The question was which of 12 crystals that contain lithium had a transverse speed of sound of 3.16 km/s, within 0.08 km/s. The transverse speed of sound was calculated with PET-OMAD-S in UPET, one candidate at a time. Values of the mean nearest-neighbour distance, known for each candidate from earlier work, are given in the table below.

| candidate | mean nearest-neighbour distance (Å) |
|---|---|
| CsLiS (P4/nmm) | 2.8252 |
| LiCdSn (P6_3/mmc) | 2.9335 |
| Li2TaNbO6 (R-3) | 1.9820 |
| LiAg (CsCl type) | 2.6910 |
| LiAlS2 (I-42d) | 2.2992 |
| Li2InRh (F-43m) | 2.6960 |
| Li6MgZn (P4/mmm) | 2.8100 |
| Li4SeS (P4/mmm) | 2.4910 |
| LiBeAs (P4/nmm) | 2.4180 |
| LiMgSb (half-Heusler) | 2.8550 |
| Ba3SrLi4P4 (C2/m) | 2.7893 |
| Na2LiInP2 (P-4m2) | 2.7077 |

Earlier results for crystals that contain lithium had shown that those with a larger mean nearest-neighbour distance mostly had a lower transverse speed of sound, and this guided the choice. For LiAg, the first candidate, the transverse speed of sound was 1.51 km/s. This was too low, so a crystal with a smaller mean nearest-neighbour distance was taken next: Li2TaNbO6, whose mean nearest-neighbour distance was 1.9820 Å. It gave 3.86 km/s. A straight line through the last two results put the target at a mean nearest-neighbour distance of about 2.1932 Å. Of the candidates left, LiAlS2 came nearest, at 2.2992 Å, and it gave 3.21 km/s. This crystal matched the target, and the search was complete after three runs.